At which biaxial strain in the (001) plane does the density of MgSn5O6 (P4mm) reach 5.88 g/cm³, within 0.01 g/cm³? Calculations with LDA in SIESTA 5.4.2 answer this. We are restricted to the settings 0, +0.75, +1.5 and +2.25 %, since these are the only ones for which calculations can be run.

The first run, at +1.5 %, gives 5.85 g/cm³. The value so far is too low. Since stretching a crystal usually lowers its density, the next setting lies on the side that corrects this, and it is 0 %. It gives 5.91 g/cm³. A straight line through the last two runs reaches the target at about +0.75 %. The nearest setting available is +0.75 %, which gives 5.88 g/cm³. The result meets the target of 5.88 g/cm³ within the tolerance, which ends the search after three runs.